The aim is to find the biaxial strain in the (001) plane at which SrZrSi2 (Amm2) has a volume per atom of 22.890 Å³, within 0.010 Å³. Each run is a PET-OMat-S calculation in UPET. The available settings are -0.5, 0, +0.5 and +1 %, and runs at any other setting are not possible.

Starting at 0 % gives 23.044 Å³. Value too high. The correction follows from the fact that stretching a crystal usually gives it more volume, so -0.5 % is run next and gives 22.893 Å³. This matches the target within tolerance. Two runs in total.